At which strain along [001] under uniaxial stress does the volume per atom of Ba2In2O5 (Ima2) reach 17.712 Å³, within 0.006 Å³? Calculations with PBE in GPAW 26.7.0 answer this. The choice of setting is restricted to 0, +0.5, +1 and +1.5 %.

First run: 0 %, with 17.594 Å³.

The value so far is too low. Since stretching a crystal usually gives it more volume, the next setting is +1 %, which gives 17.673 Å³.

The last two runs, joined by a straight line, reach the target at about +1.49 %. The run at +1.5 %, the nearest setting, yields 17.713 Å³.

The result is within the tolerance, so the search stops here, after three runs.

The following table collects each run described, in chronological order.

\begin{tabular}{lr}
\hline
strain (\%) & volume per atom (Å³) \\
\hline
0 & 17.594 \\
1 & 17.673 \\
1.5 & 17.713 \\
\hline
\end{tabular}